### Finding the biaxial strain in the (11-20) plane that gives Cu (hcp) a wanted volume per atom

The task: find the biaxial strain in the (11-20) plane at which Cu (hcp) has a volume per atom of 11.70 Å³, to within 0.02 Å³. Each run is a PBEsol calculation in Quantum ESPRESSO. The choice is limited to 0, +1, +2 and +3 %, the only settings at which runs can be made.

At 0 %, the first result is 11.25 Å³. So far the result is too low. We know that stretching a crystal usually gives it more volume, so we move to +1 % and get 11.39 Å³. Draw a straight line through the last two results: it hits the target near +3.2 %. The nearest setting we can use is +3 %, and it gives 11.70 Å³. That is close enough to 11.70 Å³, so we stop.